The runs below search 14 crystals that contain germanium for one with a band gap of 1.257 eV, within 0.200 eV. Candidates are taken in turn, and each is calculated with HSEsol in VASP 6.6.1. The calculations start from crystal structures that had previously been relaxed with PBEsol.

For every candidate, the mean atomic mass is known in advance and is listed in the following table.

```
candidate	structure	mean atomic mass (u)
ScGeSbS4	I-4m2	52.5
Si2GeO6	C222	25.0
ZrGeO4	P-42_1m	38.0
GeTe	R3m	100.1
TiGe2O6	C2	32.1
ScGeSe2I	I-4m2	80.5
TiGe	zinc blende	60.2
SiGe4	Imm2	63.7
ZnGeBi2O6	R3	65.2
TiGeO4	Cmmm	30.7
GeSnO4	Cmmm	42.6
Zn2Cu4GeSnSe8	C2	75.5
Si3Ge4Sn	Pmm2	61.7
HfSiGeO6	P2	41.7
```

Among crystals that contain germanium, earlier results indicate that a higher mean atomic mass mostly goes with a smaller band gap, so the search was steered by the mean atomic mass of each candidate.

1. Calculating HfSiGeO6 first yields a band gap of 6.182 eV.
2. Being above the target, this calls for a higher mean atomic mass. The next candidate is therefore ScGeSe2I, whose mean atomic mass of 80.5 u leads to 1.267 eV.

This crystal is the one that was looked for, and the search stopped here.